**Finding the biaxial strain in the (0001) plane at which K5AgSe3 (P-62m) reaches a given density**

At which biaxial strain in the (0001) plane does K5AgSe3 (P-62m) have a density of 2.834 g/cm³, within 0.008 g/cm³? The calculations below, done with PBEsol in VASP, answer this. Runs are possible only at -1.5, -0.75, 0, +0.75 and +1.5 %.

Run one, at 0 %: 2.794 g/cm³. The value so far is too low. Since stretching a crystal usually lowers its density, the next run was -0.75 %, which gave 2.836 g/cm³. This meets the target of 2.834 g/cm³ within the tolerance, and the search stops after two runs. Interpolated between the runs, the value 2.834 g/cm³ falls at about -0.714 %.